Using PBE in Quantum ESPRESSO, we look for the share of Al replaced by Ga that brings the lattice parameter c of Al3InO6 (R3) to 13.87 Å, within 0.02 Å. Keep in mind that the settings are fixed in advance. Only 0, 33.3, 66.7 and 100 % can be used.

We start at 66.7 %. This gives 13.80 Å.

We are below the target, but one run cannot tell us the direction. A second run at 0 % gives 13.46 Å.

The value moved in the wrong direction, so we try 100 %, on the opposite side. It gives 13.87 Å.

This meets the tolerance, and the search finishes.

The table below lists all the runs described above, in the order in which they were carried out.

| share replaced (%) | c (Å) |
|---|---|
| 66.7 | 13.80 |
| 0 | 13.46 |
| 100 | 13.87 |